## Search over biaxial strain in the (010) plane for a chosen strain normal to the plane of Sc2ZrAs2S2 (Pmmm)

Goal: find the biaxial strain in the (010) plane that brings the strain normal to the plane of Sc2ZrAs2S2 (Pmmm) to -0.4 %, give or take 0.1 %. Method: LDA, code: SIESTA 5.4.2. The setup allows runs at -3, -1.5, +1.5 and +3 % and at nothing in between.

A first calculation at -1.5 % yields 0.4 %.

Our last value was too high, and since a crystal that is stretched in a plane usually gets thinner across it, we know where to look next. The run at +1.5 % gives -0.4 %. That meets the target of -0.4 % within the tolerance, so no further runs are needed.